At which pressure the volume per atom of TiVSi4 (F222) comes to 12.775 Å³, within 0.020 Å³, is settled here by calculations with r2SCAN in VASP 6.6.1. Only the settings 0, 1.5, 3 and 6 GPa were available for the runs.

First, 1.5 GPa is tried, giving 13.097 Å³.

It is known that pressure lowers the volume per atom. With the present value too high, the next run therefore uses 6 GPa, which yields 12.774 Å³.

Here the tolerance is met, and the search stops after two runs in total.